Search over the biaxial strain in the (001) plane for a target density of CaZnO2 (Pmmn)

Using rigid-ion Morse in LAMMPS 22 Jul 2025, we searched for the biaxial strain in the (001) plane at which the density of CaZnO2 (Pmmn) came to 5.179 g/cm³, within 0.020 g/cm³. We were able to run the calculations at -2.4, -1.2, 0, +1.2 and +2.4 % and at no other settings.

The search began at 0 %, with a result of 5.000 g/cm³. At this point the value was too low. From physics, stretching a crystal usually lowers its density. Following this, -1.2 % was run next and gave 5.084 g/cm³.

A straight line through the last two runs reached the target at about -2.6 %. The nearest available setting was -2.4 %, which gave 5.169 g/cm³. This result was close enough to the target of 5.179 g/cm³, and the search was stopped after three runs.